Target: an elastic constant C12 of 169 GPa (tolerance 3 GPa) for ZnO (zinc blende), adjusted through the pressure. Method: PBEsol, Quantum ESPRESSO. The computed settings are restricted to 0, 3, 6, 9 and 12 GPa.

Starting at 0 GPa, the calculation gives 134 GPa. An end setting was used first and its value is too low. Only one side is left to search, and 6 GPa comes next, with 163 GPa. The last step went in the right direction but not far enough, so the next run was made further on, at 9 GPa. It gives 177 GPa. Neither 6 GPa nor 9 GPa, which are neighbouring settings, gives a result within the tolerance of the target, although the target of 169 GPa lies between their results. The closer of the two is 6 GPa, at 163 GPa. The target would be reached at about 7.3 GPa on a straight line between them.